Among 10 crystals that contain oxygen, one with a band gap of 4.74 eV, within 0.20 eV, is sought. Candidates are calculated one at a time with revTPSS in VASP 6.6.1. The calculations start from structures relaxed earlier with PBEsol. The table gives the known mean atomic mass of each candidate.

| candidate | structure | mean atomic mass (u) |
|---|---|---|
| NbPb2BiO6 | P4/mmm | 81.2 |
| AlGa3O6 | R3 | 33.2 |
| ZrHfTi2O8 | P422 | 41.1 |
| Ba2YCu3O7 | Pmmm | 51.2 |
| Hf2NbSnO8 | Amm2 | 58.0 |
| GaInBi2O6 | R3 | 69.8 |
| HfVO4 | Pmn2_1 | 48.9 |
| LiAlO2 | P4_12_12 | 16.5 |
| NaTaO3 | R-3 | 50.4 |
| LaTi2BiO6 | R32 | 54.0 |

In crystals that contain oxygen, as earlier results show, the band gap mostly falls as the mean atomic mass rises, being smaller where the mean atomic mass is higher, and the choice follows this.

The search starts with HfVO4, which gives 0.00 eV.

The result is too low, which points to a lower mean atomic mass. The next candidate is therefore AlGa3O6, with a mean atomic mass of 33.2 u, and it gives 3.39 eV.

This result is too low, so a crystal with a lower mean atomic mass is taken next: LiAlO2, with a mean atomic mass of 16.5 u. It gives 4.77 eV.

This crystal is therefore the one sought, found after three runs.